Screening single layers that contain phosphorus by electron affinity

Which of 13 single layers that contain phosphorus has an electron affinity of 4.23 eV, within 0.07 eV? We calculate the electron affinity for one candidate at a time with PBE in GPAW. For each candidate the band gap is already known from previous calculations, as shown below.

| candidate | band gap (eV) |
|---|---|
| CrPSe4 | 0.226 |
| BP | 0.899 |
| CrPS4 | 0.797 |
| Cd2PI | 0.583 |
| AlP | 2.287 |
| P2Te2S | 0.705 |
| SiGe5As3P3 | 1.518 |
| P2SeS2 | 2.206 |
| GeP | 1.610 |
| MnFeP2S6 | 0.795 |
| BiPS3 | 0.637 |
| Si3AsP2 | 1.724 |
| In2PBr | 0.304 |

Among single layers that contain phosphorus, a larger band gap has mostly gone with a smaller electron affinity in earlier results. The search uses this to choose candidates.

The first candidate is BiPS3. Its electron affinity comes out as 5.31 eV.

Since the value is above the target, the next choice is Si3AsP2, whose band gap is larger at 1.724 eV. The result is 3.94 eV.

The last two results, joined by a straight line, point to a band gap near 1.494 eV. Running SiGe5As3P3, whose band gap of 1.518 eV is the nearest among those left, gives 3.94 eV.

The result falls short of the target. We pick a crystal with a smaller band gap, BP at 0.899 eV, and obtain 4.23 eV.

The calculation for BP gives 4.23 eV, which meets the target. In total the search needed four runs.